This part of the work searches over pressure for Nb2Pd3Se8 (Pbam) until its lattice parameter a matches 10.3961 Å to within 0.0400 Å, using PBEsol calculations in Quantum ESPRESSO 7.5. The available settings are 0, 1.5, 3 and 6 GPa, and nothing in between can be run.

At 0 GPa, the starting point, the result is 10.7505 Å. Our current value is too high, and pressure usually shortens the lattice parameters. That tells us which side to search, so the next setting was 3 GPa, giving 10.2144 Å. The linear estimate from the two most recent runs is about 2.0 GPa, so we went to the nearest available setting, 1.5 GPa. That gives 10.3912 Å. This is close enough to the target of 10.3961 Å, and we stop after three runs.